**Matching a target elastic constant C13 within a set of crystals that contain calcium**

Suppose we need a crystal with an elastic constant C13 of 36.3 GPa, within 2.0 GPa, and we have 12 crystals that contain calcium to choose from. The elastic constant C13 is calculated with PBE in the unnamed plane-wave code, one candidate at a time.

For each candidate we also know the mean nearest-neighbour distance from previous calculations. These values are collected in the following table.

```
candidate  structure  mean nearest-neighbour distance (Å)
CaMgHf2P4     P4/mmm                                2.674
BaCaSi4        P-3m1                                2.671
CaEu         WC type                                3.885
SrCaO2          R-3m                                2.485
SrCaSn2O6     P4/mmm                                2.206
CaClF         P4/nmm                                2.574
CaAg4Bi2        R-3m                                2.990
Ca4BiPO         I4mm                                2.599
CaBe3O4        I-42m                                1.750
CaCdPF        P4/nmm                                2.549
CaAg       CsCl type                                3.220
Ca6GaN5     P6_3/mcm                                2.239
```

To choose among the candidates, we rely on earlier results for crystals that contain calcium. In those, a larger mean nearest-neighbour distance has mostly been accompanied by a lower elastic constant C13.

The first candidate is CaBe3O4, and the calculation gives an elastic constant C13 of 131.0 GPa. The result is too high. Following our rule, we turn to CaAg, which has a larger mean nearest-neighbour distance of 3.220 Å, and obtain 23.2 GPa. A linear estimate from the last two results gives a mean nearest-neighbour distance of about 3.041 Å. The closest remaining candidate is CaAg4Bi2, at 2.990 Å. The result is 30.5 GPa. From a linear estimate based on the last two results, the target lies at a mean nearest-neighbour distance of about 2.807 Å. Among those left, CaMgHf2P4 is nearest (2.674 Å) and gives 36.4 GPa. Since this result falls within the tolerance, we have found the crystal that matches 36.3 GPa, after four runs.